I tried to determine the strain along [1-100] under uniaxial stress at which Ba2SrTi3O9 (P3m1) reaches a density of 5.616 g/cm³, allowing a deviation of 0.005 g/cm³. All runs were done with MACE-MPA-0+D3(BJ) in MACE. Only -2, -1, 0, +1 and +2 % could be used as settings in my runs.

The first calculation was at 0 %, and the result was 5.644 g/cm³. Because stretching a crystal usually lowers its density, and my value was too high, I tried +1 % next and obtained 5.617 g/cm³. The result is within the tolerance, which ended the search after two runs.